### The pressure at which Zn3CdTe2Se2 (Pm) reaches a given density

This part of the data set asks at which pressure the density of Zn3CdTe2Se2 (Pm) reaches 5.96 g/cm³, within 0.01 g/cm³. The answer comes from calculations with LDA in VASP. The data set contains runs for 0, 0.5, 1 and 1.5 GPa, and for no other settings.

The first run, at 0 GPa, gives 5.86 g/cm³. The current value is too low, and pressure raises the density. The search therefore moves to 1 GPa, which gives 5.96 g/cm³. The result is within the tolerance, so the search stops here.